## Selecting one of the crystals of space group R-3m by its elastic constant C33

Which of 10 crystals of space group R-3m has an elastic constant C33 of 62.28 GPa, within 10.00 GPa? We calculate the elastic constant C33 with PET-OMAD-S+D3(BJ) in UPET, one candidate at a time. We already know the mean nearest-neighbour distance of every candidate from earlier calculations. Here they are.

```
candidate	mean nearest-neighbour distance (Å)
Y2Al5InN8	2.119
Y2ScGaN4	2.258
Sc5Al2N7	2.147
Y2Al3In3N8	2.195
YScAl2N4	2.135
ZnGeN2	2.063
LaOF	2.451
Si3Ge3N8	1.872
Hf3Ge3N8	1.957
Sb2S3	2.679
```

Earlier results for crystals of space group R-3m show that a larger mean nearest-neighbour distance mostly goes with a lower elastic constant C33. This guides the choice. First candidate: LaOF. Result: 188.53 GPa. This is too high. So the next crystal should have a larger mean nearest-neighbour distance. We take Sb2S3, with mean nearest-neighbour distance 2.679 Å. It gives 60.42 GPa. The result is within the tolerance of the target. We have found the crystal.